Calculations with LAK in VASP are run on one candidate at a time to find which of 16 crystals that contain tin has a band gap of 2.17 eV, within 0.10 eV. Structures come from an earlier relaxation with PBEsol. The table gives the known mean atomic mass for every candidate.

\begin{tabular}{lr}
\hline
candidate & mean atomic mass (u) \\
\hline
Mg2SiSnN4 (Aem2) & 31.4 \\
Ge2SnSe3 (Cm) & 83.5 \\
GeSn3O8 (C2/m) & 46.4 \\
MnRh2Sn (Heusler) & 94.9 \\
Hf2Ni2GeSn (P-4m2) & 111.0 \\
Si3Ge2Sn (P3m1) & 58.0 \\
AuPdSn8 (C222) & 125.3 \\
ZrSnSe4 (P-4m2) & 87.6 \\
SnPbO3 (cubic perovskite) & 74.8 \\
CaHfTiSnO6 (F-43m) & 48.1 \\
Ti2SnPb3O9 (Cmmm) & 65.3 \\
Sr2SnPbO6 (P4/mmm) & 59.7 \\
Au3Sn2Sb2 (Cm) & 153.1 \\
TiSnPb2O6 (I4mm) & 67.7 \\
SrCaHfSnO6 (F-43m) & 52.1 \\
ZrGe2SnO6 (Amm2) & 45.1 \\
\hline
\end{tabular}

For crystals that contain tin, earlier data link a higher mean atomic mass to a smaller band gap in most cases, and this steers the selection.

Starting with ZrGe2SnO6, the calculated band gap is 1.96 eV. That is too low. The next candidate has a lower mean atomic mass: Mg2SiSnN4 (31.4 u), which gives 2.22 eV. The result is close enough to the target, and the search among crystals stops here.